At which biaxial strain in the (11-20) plane does the strain normal to the plane of GaInO3 (R3c) reach 0.577 %, within 0.100 %? Calculations with PET-MAD-S 1.6 in UPET answer this. Each run must use one of the following settings: -1.6, -0.8, +0.8 and +1.6 %.

The search starts at -1.6 % with a result of 1.211 %. The value is too high, and a crystal that is stretched in a plane usually gets thinner across it. The next setting is therefore +0.8 %, with a result of -0.623 %.

The last two runs give a linear estimate of about -0.77 %, so the next run is at -0.8 %, the nearest available setting. It gives 0.601 %. This meets the target 0.577 % within the tolerance. The search ends here, after three runs.

For reference, the runs described above are listed below in the order they were carried out.

| strain (%) | normal strain (%) |
|---|---|
| -1.6 | 1.211 |
| 0.8 | -0.623 |
| -0.8 | 0.601 |